## A crystal with a set ionisation energy among films with (100) faces

Which of 13 films with (100) faces has an ionisation energy of 5.16 eV, within 0.10 eV? The ionisation energy is calculated for one candidate at a time, with HSE06 in VASP 6.6.1. The crystal structures were relaxed beforehand with r2SCAN. Table of band gaps, one per candidate, from earlier calculations:

| candidate | crystal structure | film | band gap (eV) |
|---|---|---|---|
| SnPb2Se3(100) | I4/mmm | 8.6 Å | 1.4 |
| YScN2(100) | P4/nmm | 10.1 Å | 1.5 |
| In2AsN(100) | Pmn2_1 | 7.8 Å | 1.5 |
| ZrO2(100) | P4_2/mnm | 9.7 Å | 5.6 |
| ThSeO(100) | P4/nmm | 10.0 Å | 2.3 |
| Sc2O3(100) | C2/m | 11.3 Å | 5.5 |
| BaCdPF(100) | P4/nmm | 6.6 Å | 1.5 |
| Sc3InN4(100) | I4/mmm | 4.5 Å | 2.3 |
| Al2InSbAs2(100) | Imm2 | 4.2 Å | 2.2 |
| Al3Ga2Sb5(100) | Imm2 | 8.7 Å | 1.3 |
| Al2Ga3Sb5(100) | Imm2 | 4.3 Å | 1.8 |
| Ge(100) | P4_32_12 | 11.9 Å, H-capped | 1.6 |
| SrCaTi2O6(100) | I-42m | 5.4 Å | 4.8 |

The search relies on earlier results for films with (100) faces. In these, the ionisation energy is mostly higher where the band gap is larger.

Candidate 1 is Al2InSbAs2(100). The calculated ionisation energy is 5.59 eV.

Too high. So the next pick has a smaller band gap. Ge(100), with 1.6 eV, gives 5.20 eV.

Target met by Ge(100): 5.20 eV. Runs made: two runs.